**Selection of crystals that contain antimony by elastic constant C33**

Among 9 crystals that contain antimony, one is sought whose elastic constant C33 lies within 2 GPa of 78 GPa. Candidates are calculated one after the other, using PET-OMat-S in UPET. For each candidate, the mean nearest-neighbour distance is known from earlier calculations. The values follow.

```
candidate   structure  mean nearest-neighbour distance (Å)
NaMgSb         P4/nmm                                 3.01
Al3BiSbAs        P3m1                                 2.61
Ba2TaSbS6         R-3                                 2.62
AlB2Sb2As        P3m1                                 2.25
LaFe2SbO6          R3                                 2.06
LiMn2NiSb2        R3m                                 2.57
In6SbP5          P3m1                                 2.60
GaIn4Sb5          R3m                                 2.82
Ga6BSb4As3        R3m                                 2.48
```

Earlier results for crystals that contain antimony show that a larger mean nearest-neighbour distance mostly goes with a lower elastic constant C33. This guides the choice of candidates.

First candidate: Ga6BSb4As3, with an elastic constant C33 of 118 GPa. Above the target. The search turns to GaIn4Sb5, whose mean nearest-neighbour distance is 2.82 Å, a larger value. Its result is 75 GPa. Below the target. The search turns to Ba2TaSbS6, whose mean nearest-neighbour distance is 2.62 Å, a smaller value. Its result is 79 GPa. That is close enough to 78 GPa. This crystal is the one looked for.